This search looked for a crystal among 9 films that contain arsenic whose electron affinity was 4.10 eV to within 0.07 eV. Each candidate was calculated separately with r2SCAN in VASP. For each candidate, band gap was available from earlier calculations and is shown here.

```
candidate         crystal structure                     film  band gap (eV)
PtSbAs(001)                   P2_13                    6.2 Å           0.39
SrCuAs(11-20)              P6_3/mmc                    4.2 Å           1.09
AlGaSbAs(11-20)                 R3m                    4.2 Å           1.80
B3AsP2(11-20)                  P3m1                    9.8 Å           0.69
Ga2InSbAs2(100)                Imm2                    4.2 Å           1.54
Ga3In2SbAs4(100)              I-4m2                    4.2 Å           0.86
Al3SbAs2(110)                     –  12 Å, Sb at the surface           0.72
TiRhAs(110)            half-Heusler                    4.1 Å           0.43
RbAsF6(11-20)                   R-3                    3.8 Å           6.75
```

Earlier results for films that contain arsenic showed that those with a larger band gap mostly had a smaller electron affinity. This guided the choice of candidates. Starting with Ga2InSbAs2(100), the result was 3.70 eV. To bring the value up toward the target, TiRhAs(110) was taken next for its smaller band gap of 0.43 eV. The result was 3.79 eV. The result was below the target, so the next candidate had a smaller band gap. This was PtSbAs(001) (0.39 eV), which gave 4.61 eV. Outcome of the search: no match. Following the results and the rule used to choose candidates, the band gap of the wanted crystal was expected to lie between 0.39 eV and 0.43 eV. No untried candidate was in that window. The closest value, 3.79 eV, came from TiRhAs(110).